Target: a minimum direct gap of 0.522 eV (within 0.090 eV) among 12 crystals that contain bismuth. Candidates are calculated one at a time with PBE using VASP.

The table lists the volume per atom of every candidate, taken from earlier calculations.

| candidate | volume per atom (Å³) |
|---|---|
| BaLiBi (P-62m) | 34.37 |
| Cs4BiSbCl12 (P-3m1) | 38.11 |
| Bi3AsO7 (P-1) | 14.76 |
| BiSbS3 (Pmc2_1) | 26.50 |
| RbBiP2Se6 (P2_1) | 30.61 |
| BaNaZrBiO6 (F-43m) | 14.83 |
| LiBiO3 (R-3) | 13.05 |
| TlBiSeO (C2/m) | 24.44 |
| AgBiI4 (Imma) | 42.49 |
| NaTi2BiO6 (R3) | 12.14 |
| KMgBi (P4/nmm) | 34.51 |
| KZr2BiO6 (C2/m) | 18.74 |

Earlier results for crystals that contain bismuth show that those with a larger volume per atom mostly have a smaller minimum direct gap. This trend guides the choice of candidates, and it applies only to crystals that contain bismuth.

1. A first calculation for BiSbS3 yields 1.268 eV.
2. The result exceeds the target. Next is KMgBi, whose volume per atom is larger at 34.51 Å³, and it gives 0.391 eV.
3. The last two results, joined by a straight line, point to a volume per atom of about 33.31 Å³. Of the remaining crystals, BaLiBi (34.37 Å³) is nearest, with 0.481 eV.

The search stops here, since this crystal meets the target. Total: three runs.